Selecting a crystal by effective electron mass among crystals that contain selenium

Question: which of the 8 crystals that contain selenium has an effective electron mass of 0.301 mₑ, within 0.010 mₑ? The effective electron mass is calculated with PBEsol in the unnamed code, one candidate at a time.

The minimum direct gap of each candidate is known from earlier calculations:

\begin{tabular}{lrr}
\hline
candidate & structure & minimum direct gap (eV) \\
\hline
Zn2Cd2Te3Se & C2 & 0.766 \\
Cd2Pb2Te3Se & P3m1 & 1.352 \\
Zn3BeSeS3 & R3m & 2.354 \\
ScAlCu2SeS3 & P1 & 1.605 \\
Cd2TeSe & Cm & 0.319 \\
MgCd3Se2S2 & Cmm2 & 1.177 \\
ZnSe & R3m & 1.256 \\
ZnCd4Te4Se & R3m & 0.390 \\
\hline
\end{tabular}

Trend for crystals that contain selenium from earlier results: larger minimum direct gap, mostly larger effective electron mass. The candidates are chosen accordingly. For ZnSe, the first candidate, the effective electron mass is 0.095 mₑ. Below the target, so the choice moves to a larger minimum direct gap. ScAlCu2SeS3 (1.605 eV) gives 0.786 mₑ. Estimate (straight line, last two results): minimum direct gap of 1.360 eV. Remaining candidate closest to it: Cd2Pb2Te3Se, 1.352 eV. Result: 0.246 mₑ. Result: no crystal found. From the results so far and the rule that guided the search, the wanted crystal should have a minimum direct gap between 1.352 eV and 1.605 eV. No untried candidate lies in this interval. Closest result: Cd2Pb2Te3Se, with 0.246 mₑ.